Here the task was to find, among 11 crystals that contain niobium, a crystal with a density of 12.7 g/cm³ (tolerance 0.2 g/cm³). We worked through them one by one with SevenNet-l3i5 calculations in SevenNet. What we knew going in was the mean atomic mass of each candidate, shown below.

```
candidate    structure  mean atomic mass (u)
NbAlPb2O6         Pmm2                  63.0
NbN            WC type                  53.5
Ba2CeNbO6       P4/mmm                  60.4
Nb2CN             Pmm2                  53.0
Hf3Nb3Al2C4       P3m1                  76.3
Ta3NbC4          Pm-3m                  85.5
Ca2TiNbO6       P4/mmm                  31.7
NbVO4            P-4m2                  34.6
NbAlSiGeO8       I-4m2                  29.0
Ta3NbO10          Amm2                  56.8
Ba2SrNb3O9       P-3m1                  52.3
```

The choice was guided by earlier results for crystals that contain niobium, where those with a higher mean atomic mass mostly also had a higher density.

First up was Ba2CeNbO6. Its density was 6.2 g/cm³.

It was too low, so we went for a crystal with a higher mean atomic mass. That was Ta3NbC4, at 85.5 u, and it came out at 12.6 g/cm³.

This was the crystal we wanted, so we stopped there.